The target is a density of 8.84 g/cm³ for Ta2O5 (C2/c), to within 0.02 g/cm³. Runs with r2SCAN in VASP at different values of the pressure are used to locate it. The available settings for this search are 0, 2, 4 and 6 GPa, so the answer has to be taken from these alone.

The first run, at 4 GPa, gives 8.97 g/cm³. Because pressure raises the density, a result that is too high tells us which side of the range to try next. We therefore choose 2 GPa and obtain 8.85 g/cm³. This lies within the tolerance, which completes the search.